## Finding the biaxial strain in the (110) plane that gives B4SbP3 (P-43m) a chosen minimum direct gap

At which biaxial strain in the (110) plane does the minimum direct gap of B4SbP3 (P-43m) reach 1.26 eV, to within 0.02 eV? Calculations with GFN1-xTB in tblite 0.8.0 answer this. The available settings are 0, +1, +2 and +3 %, and no others.

The search begins at 0 %, which gives 1.57 eV.

The first run used the setting at one end of the range, and its value was too high. Only settings on one side remain, so +2 % is next. It gives 1.42 eV.

The last step went the right way but not far enough. Next is +3 %, which gives 1.27 eV.

This is close enough, and the search ends.